For MgCuSb (half-Heusler), I searched for the biaxial strain in the (001) plane that gives a volume per atom of 20.653 Å³, within 0.060 Å³. The runs used PET-OMat-S in UPET 0.3.1. The runs are limited to -1.5, 0, +1.5 and +3 %.

I started at 0 %. That gives 20.181 Å³. The current value is too low. The relevant fact here is that stretching a crystal usually gives it more volume. Following it, the next setting is +1.5 %. That run gives 20.512 Å³. The change went the right way but fell short. Going on to +3 % gives 20.817 Å³. The search ends without a match. The results for +1.5 % and +3 % bracket 20.653 Å³, and there is no setting between these two. Still, neither is close enough. I would report +1.5 %, which gives 20.512 Å³ and is the closer of the two. A linear estimate puts the crossing at about +2.2 %.